Calculations with PET-OMat-S in UPET, made one candidate at a time, are used to find which of 11 crystals that contain niobium reaches a longitudinal speed of sound of 7.77 km/s, within 0.10 km/s.

For each candidate, the mean nearest-neighbour distance has already been calculated. Those values are as follows.

| candidate | structure | mean nearest-neighbour distance (Å) |
|---|---|---|
| Ta2NbC3 | Cmmm | 2.234 |
| Hf4NbCrN6 | P-3m1 | 2.204 |
| Ta3NbGe4Bi2Sb2 | I4mm | 2.799 |
| ZrNb2MoN4 | P3m1 | 2.235 |
| Ta3Nb4W | Pmmm | 2.836 |
| TaNb3PN3 | Pm | 2.286 |
| TiNb2CN2 | P-3m1 | 2.174 |
| NbMoSi | P-62m | 2.576 |
| HfTiNb2Si4 | Pm | 2.521 |
| TiNbCrN3 | P3m1 | 2.101 |
| Nb4FeS8 | F-43m | 2.384 |

Looking at earlier results for crystals that contain niobium, a larger mean nearest-neighbour distance generally comes with a lower longitudinal speed of sound. This trend, limited to crystals that contain niobium, shapes the search.

For Ta2NbC3, the first crystal calculated, the longitudinal speed of sound is 6.70 km/s.

The last result is too low. Going to a smaller mean nearest-neighbour distance means TiNbCrN3, with 2.101 Å, and its result is 7.84 km/s.

This crystal is the one the search set out to find.